Screening of crystals that contain lead for a target minimum direct gap

A minimum direct gap of 5.45 eV, within 0.20 eV, is the target for a search among 13 crystals that contain lead. Each candidate is calculated in turn with HSE06@PBE in GPAW 26.7.0. The crystal structures had been relaxed beforehand with PBE. The mean atomic mass is already known for each candidate and is listed below.

| candidate | mean atomic mass (u) |
|---|---|
| SrZrHfPbO6 (R3m) | 66.05 |
| Cs2PbF6 (Fm-3m) | 65.22 |
| CaPb2Cl6 (I4/mmm) | 74.13 |
| Pb2TeS (R-3m) | 143.51 |
| CsPbI2Cl (P4/mmm) | 125.87 |
| Cs2PbCl6 (Fm-3m) | 76.19 |
| HgSnPb4S6 (P-3m1) | 111.70 |
| SrHf2PbO6 (P4/mmm) | 74.78 |
| Ta2PbO6 (R3) | 73.90 |
| K2Si2Pb2O7 (P-3) | 50.83 |
| AlPbH2O2F3 (P-1) | 36.13 |
| Cs2Pb2I3F3 (Pmm2) | 111.79 |
| NbInPb2O6 (Amm2) | 71.81 |

The choice is guided by earlier results for crystals that contain lead, in which a higher mean atomic mass mostly came with a smaller minimum direct gap. For Ta2PbO6, the first candidate, a minimum direct gap of 4.93 eV is obtained. With the result too low, SrZrHfPbO6 is calculated next, as its mean atomic mass of 66.05 u is lower. The value obtained is 5.55 eV. This crystal is therefore the one sought, and the search ends after two runs.